Finding a crystal with a wanted minimum direct gap among crystals of space group P-4m2

The task is to find which of 10 crystals of space group P-4m2 comes to a minimum direct gap of 2.11 eV, allowing 0.06 eV. The candidates are calculated with optB88-vdW in SIESTA 5.4.2, one at a time.

For each candidate, the formation energy has been calculated before, and the values are given in the table below.

| candidate | formation energy (eV/atom) |
|---|---|
| GaInP2 | -0.296 |
| GaBP2 | -0.222 |
| NbInO4 | -2.409 |
| NbAlO4 | -2.981 |
| Si3Sn | 0.126 |
| NbGaO4 | -2.506 |
| B2PN | -0.524 |
| GaAlP2 | -0.589 |
| YNbO4 | -3.322 |
| Zn2SeS | -0.833 |

Earlier results for crystals of space group P-4m2 show that those with a higher formation energy mostly have a lower value of the minimum direct gap. This was used to guide the choice of candidates.

The first candidate is GaInP2, and its minimum direct gap comes out as 0.64 eV.

The result lies below the target, so NbAlO4 is tried next, as its formation energy is lower (-2.981 eV/atom). It gives 2.09 eV.

The result is within the tolerance, which means this crystal is the answer, found after two runs.